**Finding the share of Mo replaced by Nb at which PtMo3 (Pm-3n) reaches a given lattice parameter a**

The problem is to find the share of Mo replaced by Nb at which the lattice parameter a of PtMo3 (Pm-3n) reaches 5.058 Å, within 0.010 Å. Calculations with r2SCAN in VASP 6.6.1 are used to answer it. The admissible settings for a run are 0, 16.7, 50, 83.3 and 100 %. No other values can be treated.

We begin at 50 %, which yields 5.082 Å. The result lies above the target. To learn in which direction to move, we make a second run at 83.3 % and obtain 5.139 Å. The last step went in the wrong direction, so the next run is made on the other side, at 16.7 %. It gives 5.020 Å. The settings 16.7 % and 50 % are neighbours, and their results bracket the target of 5.058 Å. Neither result, however, lies within the tolerance. The closer of the two is 50 %, with 5.082 Å. A straight line between the two results reaches the target at about 37 %.